Selection of films that contain vanadium by density of states near the Fermi level

The question was which of 12 films that contain vanadium had a density of states near the Fermi level of 0.39 states/eV per atom, within 0.03 states/eV per atom. The density of states near the Fermi level was calculated for one candidate at a time with PBEsol in the unnamed code.

Values of mean nearest-neighbour distance from earlier calculations were available for all candidates and are given below.

```
candidate       crystal structure                     film  mean nearest-neighbour distance (Å)
Hf2V2SO7(010)                   –   13 Å, S at the surface                                1.979
VCo2WSi2(010)              Pmc2_1                   13.6 Å                                2.318
Sr2VO4(001)                I4/mmm                    6.3 Å                                2.117
VW3Si6Ge2(100)               C2/m                   11.8 Å                                2.547
TiVSi4(010)                  Amm2                    3.5 Å                                2.442
NbVC2(11-20)                P-6m2                    5.9 Å                                1.990
Ta3V13Pt2(101)                  –  11 Å, Ta at the surface                                2.521
V2C(11-20)              CdI2 type                    7.1 Å                                1.961
V2MnFe(110)                P4/mmm                    6.0 Å                                2.395
TiVSi2Ge2(110)               F222                    4.1 Å                                2.412
V6Mo(11-20)                   R-3                   16.7 Å                                2.491
VGaC2(11-20)                 P3m1                    8.4 Å                                1.869
```

Earlier results for films that contain vanadium showed that those with a larger mean nearest-neighbour distance mostly had a higher density of states near the Fermi level, and this guided the choice of candidates. For the first candidate, TiVSi4(010), the result was 1.22 states/eV per atom. The value lay above the target, so V2C(11-20), with a smaller mean nearest-neighbour distance (1.961 Å), followed. It gave 0.96 states/eV per atom. Since the value exceeded the target, the next candidate was VGaC2(11-20), with a smaller mean nearest-neighbour distance of 1.869 Å. Its result was 0.37 states/eV per atom. This was the crystal sought, and the search ended after three runs.